We are given 12 crystals of space group Pm-3m. We look for one whose Debye temperature equals 390 K to within 10 K. Each candidate is calculated separately with WC in SIESTA 5.4.2. Each candidate's mean atomic mass is given below. These values are known before the search begins.

```
candidate,mean atomic mass (u)
Pb4SeS3,125.5
SnPb3Te4,156.3
Mg3SnSe4,63.4
SrPb3O4,96.7
MgSn3Se4,87.0
Mg8SiGe3,36.7
Pb4Se3S,137.2
Mg8Si3Ge,29.3
Ti3NbN4,36.6
Li8SeS3,19.2
Sr3PbO4,66.8
Li8Se3S,27.0
```

Among crystals of space group Pm-3m, a higher mean atomic mass mostly goes with a lower Debye temperature. This is known from earlier results. It helps us choose the next candidate.

1. The search begins with SnPb3Te4, which gives 197 K.
2. This is too low. So we choose a crystal with a lower mean atomic mass: SrPb3O4, with 96.7 u. It gives 287 K.
3. A linear estimate from the last two results suggests a mean atomic mass of about 28.5 u. Among those left, Mg8Si3Ge is nearest, at 29.3 u. Its result is 543 K.
4. The linear estimate gives a mean atomic mass of 69.6 u. The best match left is Sr3PbO4, at 66.8 u. The calculation gives 384 K.

The result agrees with the target 390 K within the tolerance. The search ends with this crystal after four runs.